### Tuning the mean nearest-neighbour distance of Mn2NiPdSb2 (R3m) by biaxial strain in the (0001) plane

The workflow varies the biaxial strain in the (0001) plane for Mn2NiPdSb2 (R3m). It stops when the calculated mean nearest-neighbour distance is within 0.0009 Å of 2.5938 Å. All runs use MACE-MPA-0 in MACE 0.3.16. Runs are possible only at the following settings: -1, 0, +1 and +2 %.

The first run is at 0 %. It gives 2.5809 Å. The value so far is too low. Since stretching a crystal usually moves its atoms apart, the next setting is taken from the side this points to. That setting is +1 %. It gives 2.5873 Å.

The last two results define a straight line. This line meets the target at about +2.0 %. The next run uses the nearest setting, +2 %, and gives 2.5943 Å. This meets the tolerance. The workflow ends the search.

The runs described above are listed below in chronological order.

```
strain (%),mean nearest-neighbour distance (Å)
0,2.5809
1,2.5873
2,2.5943
```